# Finding a set minimum direct gap among crystals that contain zinc

This search covers 10 crystals that contain zinc. The target minimum direct gap is 1.34 eV, within 0.06 eV. Candidates are calculated one after the other with PBE in CP2K 2026.2. Known values of volume per atom from earlier calculations are given in the table for each candidate.

```
candidate,structure,volume per atom (Å³)
Zn3Cd4Te6Se,R3m,32.65
ZnSiO3,R3c,8.71
Zn3PbTe2Se2,R3m,31.53
ZnSnTeSe,R3m,29.38
TiZnCu2Se4,I-42m,22.87
Zn3Te2S,I-4m2,26.44
Sr2ZnP2,Ibam,25.58
ZnAl2GeN4,Pm,11.27
Zn3CdTe4,P3m1,31.44
ZnGa4CdO8,F-43m,11.52
```

Among crystals that contain zinc, a larger volume per atom mostly goes with a smaller minimum direct gap, according to earlier results. We use this to choose the next candidate.

1. Zn3Cd4Te6Se is calculated first. The minimum direct gap is 0.42 eV.
2. Below the target. Next candidate: TiZnCu2Se4, with a smaller volume per atom of 22.87 Å³. Result: 0.52 eV.
3. Too low. So the next candidate has a smaller volume per atom. This is ZnGa4CdO8, at 11.52 Å³. Result: 1.80 eV.

Status after three runs: no crystal found. The wanted volume per atom lies between 11.52 Å³ and 22.87 Å³, according to the data and the search rule. No candidate left to try has a volume per atom in this window. The closest result came from ZnGa4CdO8 (1.80 eV).